This entry identifies which of 12 crystals that contain platinum has a longitudinal speed of sound of 4.6 km/s, within 0.1 km/s. It calculates the longitudinal speed of sound for one candidate at a time with PET-OMat-S in UPET.

Below, the table shows the mean atomic mass of each candidate, available beforehand.

| candidate | mean atomic mass (u) |
|---|---|
| CoNiPtRu (Pmm2) | 103.4 |
| CoNiPd2Pt2 (P2_1/m) | 120.1 |
| Hg2PdPt3Te6 (P-3m1) | 154.9 |
| CaAg3Pt2 (P6/mmm) | 125.6 |
| MnPtS2 (C2/m) | 78.5 |
| CoCuPt (P3m1) | 105.9 |
| Zn3Pt2 (P6_3/mmc) | 117.3 |
| Ni2PtRu (R-3m) | 103.4 |
| Pd3PtSi2Ge2 (Cmc2_1) | 89.5 |
| AlCoNiPt (Pmm2) | 84.9 |
| Ti3Co4Pt (R-3m) | 71.8 |
| CoNiPtRu (Pmmm) | 103.4 |

For crystals that contain platinum, earlier results link a higher mean atomic mass to a lower longitudinal speed of sound in most cases. The choice of the next candidate follows this trend. The search starts with Hg2PdPt3Te6, whose longitudinal speed of sound comes out at 2.8 km/s. The result falls short of the target. The search moves to a lower mean atomic mass and takes CoCuPt (105.9 u), which gives 4.7 km/s. This crystal meets the target of 4.6 km/s, so no further candidate follows.